### A search of films with (010) faces for a chosen ionisation energy

Calculations with PBEsol in VASP are used, one candidate at a time, to find which of 10 films with (010) faces reaches an ionisation energy of 5.040 eV, allowing 0.030 eV.

For each candidate the band gap is already known from earlier calculations, and these values are collected in the following table.

| candidate | crystal structure | film | band gap (eV) |
|---|---|---|---|
| Al2Ga2SbAsP2(010) | Cm | 4.0 Å | 1.7 |
| Ga4SbAsP2(010) | Cm | 8.0 Å | 0.9 |
| ZnCdHg4Se6(010) | Cm | 19.2 Å | 0.3 |
| Ca2Si2As3Br3(010) | Cm | 6.2 Å | 1.4 |
| Al4SbAs2P(010) | Cm | 4.1 Å | 1.8 |
| GaIn2BiSb2(010) | Imm2 | 9.2 Å | 0.2 |
| Li2HfO3(010) | C2/c | 8.9 Å | 3.2 |
| Ga6As5P(010) | Cm | 17.9 Å | 0.8 |
| KSeCN(010) | Pbcm | 6.7 Å | 3.8 |
| Al2SiGeO7(010) | Cm | 7.9 Å | 2.9 |

Among films with (010) faces, a larger band gap has generally gone together with a higher ionisation energy in earlier results, which helps to decide which candidate to try. The crystal Ga6As5P(010) comes first, and its ionisation energy turns out to be 4.931 eV. That is too low, so a crystal with a larger band gap is chosen next: Ga4SbAsP2(010), whose band gap is 0.9 eV. It gives 5.022 eV. This meets the target of 5.040 eV within the tolerance, so this crystal is the match, after two runs.